The aim was to identify, among 13 crystals that contain nitrogen, a crystal whose band gap equals 1.83 eV to within 0.20 eV. Calculations at the PBEsol level were run with GPAW for one candidate at a time. The calculations were based on structures relaxed in advance with r2SCAN. The mean atomic mass was available for every candidate in advance and is tabulated below.

| candidate | structure | mean atomic mass (u) |
|---|---|---|
| Ru2Mo2CN3 | P3m1 | 56.0 |
| Sc3In2As3N8 | Pm | 43.8 |
| Si2N2O | Cmc2_1 | 20.0 |
| Ti2CN | P3m1 | 30.4 |
| Sc3Ga2In2AsN8 | Pm | 43.2 |
| Ga6AsP2N3 | P3m1 | 49.8 |
| Zr3Ge3N8 | R-3m | 43.1 |
| ZrHfTi6N8 | P2/m | 41.8 |
| BN | wurtzite | 12.4 |
| AlN | rock salt | 20.5 |
| Al4SbPN2 | Pm | 36.1 |
| SiGe5N8 | F-43m | 35.9 |
| YSc2In2N5 | I4mm | 47.8 |

Among crystals that contain nitrogen, a higher mean atomic mass has mostly been found together with a smaller band gap in earlier results. The choice of the next candidate is guided by this.

Ru2Mo2CN3 was calculated first, yielding a band gap of 0.00 eV. The value falls short of the target. Accordingly, Sc3In2As3N8, whose mean atomic mass is lower at 43.8 u, was calculated next and yielded 0.49 eV. Since the last result was too low, a candidate with a lower mean atomic mass was taken. For SiGe5N8 (35.9 u), 1.87 eV was obtained. This crystal meets the tolerance and is recorded as the result of the search, which required three runs.